Objective: one of 9 crystals that contain tin with a minimum direct gap of 1.85 eV, to within 0.04 eV. Method: PW91 in Quantum ESPRESSO 7.5, one candidate per run. The calculations used structures relaxed at the PBE level. Prior values of mean atomic mass for every candidate are given in the table below.

| candidate | mean atomic mass (u) |
|---|---|
| Si4SnC5 (R3m) | 29.1 |
| Sr2TiSnO6 (P4/mmm) | 43.8 |
| Si4Ge5Sn (Cm) | 59.4 |
| TiSn3O8 (I-42m) | 44.3 |
| Sr2TiSnO6 (I4/m) | 43.8 |
| Zr3Sn3N8 (R-3m) | 53.0 |
| Si3Sn2C5 (P3m1) | 38.2 |
| Si2Ge3SnN8 (Pm) | 36.1 |
| SnO2 (P6_222) | 50.2 |

Among crystals that contain tin, previous calculations indicate that those with a higher mean atomic mass mostly have a smaller minimum direct gap, which is used to select the next candidate. Initial candidate: Si2Ge3SnN8, with 2.01 eV. This is above the target, so the next candidate has a higher mean atomic mass: Si3Sn2C5, with a mean atomic mass of 38.2 u. It gives 1.96 eV. The next candidate, Sr2TiSnO6 (P4/mmm), has a higher mean atomic mass of 43.8 u, chosen because the last result was too high. Its result is 2.32 eV. Sr2TiSnO6 (P4/mmm) departs from the assumed trend, so factors other than mean atomic mass also contribute. The search continues. Since the result is too high, the next candidate has a higher mean atomic mass. SnO2, with 50.2 u, gives 1.85 eV. As this result lies within tolerance of the target value, this crystal is the one sought.